Using rev-vdW-DF2 in VASP, I went through 12 crystals of space group Cm one at a time to find one with a formation energy of -0.405 eV/atom, allowing 0.050 eV/atom.

I started from the mean nearest-neighbour distance values that earlier calculations had produced for the candidates:

```
candidate    mean nearest-neighbour distance (Å)
Sb4As2Te3Se                               2.7429
Mn2P2Se3S3                                2.2035
CdSn7O8                                   2.1700
GaInS2                                    2.4176
GeBiSbTe4                                 2.9930
Sb2Te2S                                   2.7580
W2Mo2Te7S                                 2.6544
Pt3TeSe4S                                 2.5157
GeBiSbS4                                  2.6460
GeBiSbSe4                                 2.7865
ZrHfTeSeS2                                2.6301
WSeS                                      2.4558
```

Among crystals of space group Cm, earlier results showed mean nearest-neighbour distance and formation energy mostly rising together: a larger mean nearest-neighbour distance usually meant a higher formation energy. This guided the choice. The first candidate was CdSn7O8, and its formation energy came out as -1.283 eV/atom. The result fell short, so the next pick was GeBiSbS4, which has a larger mean nearest-neighbour distance (2.6460 Å). That gave -0.368 eV/atom. That matched the target of -0.405 eV/atom within the tolerance, which made this crystal the answer.